**Worked exercise: screening crystals that contain sodium for a given Young's modulus**

The target was a Young's modulus of 10.3 GPa, with a tolerance of 1.0 GPa, and the candidates were 11 crystals that contain sodium. Each run used PBE in VASP 6.6.1 and covered a single candidate. Earlier calculations had given the mean nearest-neighbour distance for every candidate. These values are collected in the following table.

```
candidate         mean nearest-neighbour distance (Å)
NaTiAgWO6 (R3)                                   1.98
NaCaLaCl6 (P312)                                 2.80
Na6BrCl5 (Cmmm)                                  2.84
KNaAu2 (P4/mmm)                                  3.16
NaGaCd2 (F-43m)                                  3.08
NaLi3 (Fm-3m)                                    3.17
NaAgCl2 (R-3m)                                   2.82
K2Na2PBr (P4mm)                                  3.03
NaLiTe (P4/nmm)                                  2.93
NaAg3I4 (P-43m)                                  2.90
Na2BrF (P4/mmm)                                  2.76
```

Among crystals that contain sodium, earlier results showed that the Young's modulus was mostly lower where the mean nearest-neighbour distance was larger. The search followed this trend. We began with Na2BrF and obtained 37.3 GPa. The last value exceeded the target, so KNaAu2, with its larger mean nearest-neighbour distance of 3.16 Å, was calculated next, giving 25.3 GPa. Since the last result was too high, a candidate with a larger mean nearest-neighbour distance was taken. For NaLi3 (3.17 Å), 10.4 GPa was obtained. This crystal fell within the tolerance, so the search was complete after three runs.